Which of the crystals of four elements reaches a given formation energy

The runs below search 12 crystals of four elements for one whose formation energy is −2.475 eV/atom, allowing 0.100 eV/atom either way. Each run covers one candidate and uses PBEsol in CP2K 2026.2.

Previous calculations provide the mean nearest-neighbour distance of each candidate. They are summarised in the table below.

```
candidate    structure  mean nearest-neighbour distance (Å)
Ba2CuAgO3           Cm                               2.0684
GaIn2Sb2P        I-4m2                               2.6387
WSiGeO6             P2                               1.7021
ZrTiPb2O6         P4mm                               2.0875
RbK2BiI6         Fm-3m                               3.3983
SrCaNb2O6         Imm2                               2.1180
SrNb2SnO6       P4/mmm                               2.1886
HfAl2W3C2         P3m1                               2.2888
Al2GaAs2P         P3m1                               2.4276
LiMg2In2Pd3      P-4m2                               2.7746
CuPtIrRu          P3m1                               2.6255
Sn2Pb3Te4Se        R3m                               3.1740
```

The choice of candidates is guided by earlier results for crystals of four elements. In these, a larger mean nearest-neighbour distance has mostly come with a higher formation energy.

1. First, Sn2Pb3Te4Se is calculated. Its formation energy is −0.449 eV/atom.
2. The last result is too high, so a crystal with a smaller mean nearest-neighbour distance is next: SrNb2SnO6, whose mean nearest-neighbour distance is 2.1886 Å. It gives −2.458 eV/atom.

The search stops here, since this crystal is the one that was looked for.